Setting biaxial strain in the (0001) plane to reach a chosen effective hole mass in SiC (P6_3mc)

The effective hole mass of SiC (P6_3mc) is to be brought to 0.731 mₑ, within 0.004 mₑ, by adjusting the biaxial strain in the (0001) plane. All runs use PBEsol in VASP. The runs were restricted to -3.6, -2.4, -1.2 and 0 %, and no other settings can be evaluated.

At 0 %, the initial calculation yields 0.622 mₑ. An extreme setting was used for the first run, and the resulting value fell short of the target. The remaining settings all lie on one side of it. Of these, −1.2 % came next and gave 0.729 mₑ. With this result inside the tolerance, the search stops.